# Finding a target band gap in crystals of space group P4/nmm

Among 8 crystals of space group P4/nmm, we look for a band gap of 2.99 eV within 0.10 eV. Candidates are run one after another, with rev-vdW-DF2 in Quantum ESPRESSO. The table lists the formation energy of each candidate from earlier calculations.

```
candidate	formation energy (eV/atom)
CaPbCl4	-1.736
SrPbBr4	-1.616
PbBrF	-1.849
BaPbF4	-3.170
P2Te	0.175
PI5	-0.264
SrSnBr4	-1.582
SrPbH4	-0.159
```

Among crystals of space group P4/nmm, formation energy and band gap mostly move in opposite directions: a higher formation energy tends to mean a smaller band gap. This guides our choice.

For PI5, the first candidate, the band gap is 0.00 eV.

The value is below the target. We move to a lower formation energy and try BaPbF4 (-3.170 eV/atom), which gives 4.15 eV.

Above target. CaPbCl4 has a higher formation energy, -1.736 eV/atom, and gives 3.05 eV.

This crystal fits, and the search is done after three runs.